The question is which pressure gives InB3As2N2 (R3m) a lattice parameter c of 31.245 Å, allowing 0.040 Å. It is settled by r2SCAN calculations in VASP. Of all possible settings, only 0, 4, 8, 12 and 16 GPa are covered by calculations.

A first calculation at 0 GPa returns 31.981 Å.

The value so far is too high. Since pressure usually shortens the lattice parameters, the next setting is 4 GPa, on the side this points to. It gives 31.767 Å.

Drawing a straight line through the two latest results puts the target near 13.8 GPa. At 12 GPa, the nearest setting, the result is 31.404 Å.

On a straight line through the previous two results the target falls at about 15.5 GPa. Running at 16 GPa, the nearest setting, gives 31.242 Å.

The search is complete after four runs, since the result lies within the tolerance.

Listed in order of execution, the runs are as follows.

| pressure (GPa) | c (Å) |
|---|---|
| 0 | 31.981 |
| 4 | 31.767 |
| 12 | 31.404 |
| 16 | 31.242 |